The task is to find, among 9 crystals that contain palladium, a crystal with a Young's modulus of 95 GPa, within 6 GPa. Each candidate is calculated in turn with PBEsol in the unnamed plane-wave code.

Earlier calculations give the volume per atom of each candidate, listed below.

| candidate | structure | volume per atom (Å³) |
|---|---|---|
| CuPdSn2 | P-3m1 | 18.990 |
| PdSb3 | Im-3 | 26.163 |
| CaPd5Se | P4/mmm | 16.588 |
| Cr2Pd3Pt5 | Pm | 14.363 |
| Ta8Pd | I4/mmm | 17.289 |
| In3NiPd | P3m1 | 18.488 |
| Ti2PdSi2 | P4/mbm | 14.481 |
| PdSe | P4_2/mmc | 21.375 |
| Pd2Ru3Si3Ge2 | Cmmm | 13.378 |

We let earlier results for crystals that contain palladium guide the choice. In those, the ones with a larger volume per atom mostly have a lower Young's modulus.

1. For In3NiPd, the first candidate, we obtain 130 GPa.
2. Too high. We move to PdSe, whose volume per atom is larger at 21.375 Å³, and get 34 GPa.
3. Linear estimate from the last two results: a volume per atom of about 19.541 Å³. The nearest remaining candidate is CuPdSn2, with 18.990 Å³, and it gives 94 GPa.

This is close enough, so the search ends with this crystal after three runs.